Looking among films that contain phosphorus for one with the wanted ionisation energy

Which of these 11 films that contain phosphorus has an ionisation energy of 5.645 eV, within 0.100 eV? To find out, I calculate the ionisation energy for one candidate at a time with HSE06 in VASP. The structures used here come from an earlier relaxation with PBE, not with the method used for these values. For reference, these are the band gaps of the candidates, known from earlier calculations:

```
candidate            crystal structure                    film  band gap (eV)
K4BeAsP(11-20)                     R3m                   5.7 Å           0.93
K3P(0001)                     P6_3/mmc                  15.2 Å           0.73
AlIn2AsP2(010)                    Imm2                  12.4 Å           1.93
Ga2SbP(100)                     Pmn2_1                   8.3 Å           1.89
Li2Zn2AsP(11-20)                   R3m                   4.1 Å           2.27
Ga3SbP2(010)                      Imm2                  18.2 Å           1.16
AlIn4As2P3(11-20)                  R3m                   8.4 Å           1.89
Ga3Sb2P(100)                     I-4m2                   8.5 Å           1.03
AlIn2P3(11-20)                    P3m1                   8.2 Å           2.14
Zn2Si2BiAsP2(11-20)                  –  8 Å, Bi at the surface           0.20
AlB2AsP2(11-20)                   P3m1                   3.5 Å           2.23
```

For films that contain phosphorus, earlier results suggest that the band gap and the ionisation energy mostly rise together: a larger band gap tends to mean a higher ionisation energy. I chose the candidates with this in mind.

Starting with K4BeAsP(11-20), the result was 2.207 eV.

Since the result is below the target, I moved to a larger band gap and took AlB2AsP2(11-20) (2.23 eV), which gave 6.048 eV.

The linear estimate from the last two results is a band gap of about 2.09 eV. The remaining candidate nearest to that is AlIn2P3(11-20), at 2.14 eV, and it gave 5.870 eV.

That is too high, so the next candidate has a smaller band gap: AlIn2AsP2(010), with 1.93 eV. It gave 5.609 eV.

Since that is close enough to 5.645 eV, this crystal is the one the search was meant to find, and the search ends after four runs.